Search over shear strain between [0001] and [1-100] for a target mean nearest-neighbour distance of FeMoBiP (P3m1)

At which shear strain between [0001] and [1-100] does the mean nearest-neighbour distance of FeMoBiP (P3m1) come to 2.4130 Å, within 0.0010 Å? I used PBEsol calculations in GPAW 26.7.0 to find out. Calculations are possible at 0, +1.12, +2.25 and +3.38 % only, and at no other setting.

I started at 0 %, which gives 2.4226 Å. At the extreme setting used first, the result was too high. I therefore turned to the remaining side and ran +2.25 %, which gives 2.4045 Å.

Drawing a straight line through the last two points puts the target at about +1.2 %. At +1.12 %, the closest available setting, the result is 2.4134 Å. This is within the tolerance, so I ended the search here.